Among 13 crystals of two elements, the one with a maximum zone-centre phonon frequency without LO shift of 521 cm⁻¹, within 20 cm⁻¹, is sought. Candidates are calculated one after another with PBE+D3, using SIESTA.

For each candidate, the volume per atom has been determined in earlier calculations:

| candidate | structure | volume per atom (Å³) |
|---|---|---|
| GaP | zinc blende | 20.805 |
| ZnO | wurtzite | 12.270 |
| MgF2 | rutile | 11.423 |
| InN | wurtzite | 16.193 |
| SrTe | rock salt | 36.976 |
| InSe | R3m | 30.655 |
| ZnS | P6_222 | 18.057 |
| GaSb | zinc blende | 29.844 |
| Lu2O3 | P-3m1 | 12.862 |
| HgSe | zinc blende | 29.664 |
| ZnTe | P6_222 | 26.101 |
| MgS | zinc blende | 23.047 |
| GaN | wurtzite | 11.702 |

Among crystals of two elements, earlier calculations indicate that those with a larger volume per atom generally have a lower maximum zone-centre phonon frequency without LO shift, and the selection was made on this basis.

Starting with GaN, the calculated value is 665 cm⁻¹.

This result is too high, so a crystal with a larger volume per atom is taken next: ZnS, with 18.057 Å³. It gives 339 cm⁻¹.

A linear estimate based on the two most recent results suggests a volume per atom near 14.509 Å³. Calculated next is Lu2O3, the nearest remaining at 12.862 Å³, giving 524 cm⁻¹.

As the result lies within the tolerance, the search ended with this crystal.